A screen of crystals of two elements for a chosen maximum zone-centre phonon frequency without LO shift

Among 14 crystals of two elements, we searched for one with a maximum zone-centre phonon frequency without LO shift of 151.0 cm⁻¹, within 20.0 cm⁻¹, calculating the maximum zone-centre phonon frequency without LO shift with PBEsol in the unnamed plane-wave code for one candidate at a time.

The following table lists the candidates together with their mean nearest-neighbour distance, taken from earlier calculations.

```
candidate       mean nearest-neighbour distance (Å)
InP (wurtzite)                                2.543
Ge5Pb3 (R3m)                                  2.621
Th2Pd (I4/mcm)                                3.025
Zn3In2 (R-3m)                                 2.674
CuAu2 (I4/mmm)                                2.659
CoMo2 (I4/mcm)                                2.465
SiF3 (Fm-3m)                                  1.764
Fe5Ni (Cmmm)                                  2.410
Lu2O3 (Ia-3)                                  2.188
TaMo2 (P-3m1)                                 2.732
ReW3 (P2/m)                                   2.707
Ga6S7 (P2_1/m)                                2.403
Ga3Sn (Cm)                                    2.547
W2N (I4_1/amd)                                2.097
```

Among crystals of two elements, a larger mean nearest-neighbour distance had mostly gone with a lower maximum zone-centre phonon frequency without LO shift in earlier results, and this was used to select the next candidate. We began with Fe5Ni, which gave 332.1 cm⁻¹. The result exceeded the target, so a candidate with a larger mean nearest-neighbour distance was calculated next. For TaMo2, with 2.732 Å, the result was 232.2 cm⁻¹. A straight line through the last two results placed the target at a mean nearest-neighbour distance of about 2.994 Å. Of the remaining candidates, Th2Pd came closest, with 3.025 Å, and gave 148.7 cm⁻¹. This value fell within the tolerance, so the crystal was accepted and the search was concluded.